Matching a required effective hole mass within a set of crystals that contain molybdenum

Among 10 crystals that contain molybdenum, a crystal with an effective hole mass of 0.815 mₑ (tolerance 0.020 mₑ) was sought. Each candidate was calculated in turn with r2SCAN+D3(BJ) in VASP 6.6.1. The table below records the minimum direct gap of each candidate, as obtained in earlier calculations.

```
candidate         minimum direct gap (eV)
W2MoSe3S3 (Cm)                       1.66
MoTeSe (Pnma)                        1.15
WMoSe2S2 (P-3m1)                     1.40
MoSe2 (P6_3/mmc)                     1.50
WMoTeS3 (Cm)                         1.39
W3MoS8 (Imm2)                        1.71
WMo3S8 (Cm)                          1.64
WMoSe3S (P2_1/m)                     1.45
WMoSe4 (P-6m2)                       1.35
MoTeSe (C2/m)                        1.23
```

For crystals that contain molybdenum, earlier results indicated that the effective hole mass was mostly smaller where the minimum direct gap was larger. The search made use of this. WMoTeS3 was calculated first. Its effective hole mass came out at 0.960 mₑ. Too high. The next candidate, MoSe2, had a larger minimum direct gap (1.50 eV) and gave 0.897 mₑ. A linear estimate from the last two results placed the target near a minimum direct gap of 1.64 eV. The closest remaining candidate, WMo3S8 at 1.64 eV, returned 0.700 mₑ. Result: no crystal found. The rule used for the search, together with the results obtained, indicated a minimum direct gap between 1.50 eV and 1.64 eV. None of the candidates not yet tried lay within those limits. The closest was MoSe2, at 0.897 mₑ. In total, three runs were made.